# CuCl (wurtzite): reaching a target band gap by varying the biaxial strain in the (0001) plane

Which biaxial strain in the (0001) plane gives CuCl (wurtzite) a band gap of 0.70 eV? A result within 0.01 eV counts as a hit. Runs are made with PBEsol in VASP 6.6.1. Only a fixed set of settings is available. These are -3, -1.5, 0, +1.5 and +3 %.

A first run at +1.5 % gives 0.56 eV. This value is too low. One run does not show which way to go. So we make a second run at -1.5 %. It gives 0.64 eV. By a straight line through the last two points, the target lies at about -3.7 %. We run at -3 %, the nearest setting. This gives 0.70 eV. The result agrees with 0.70 eV within the tolerance. The search ends after three runs.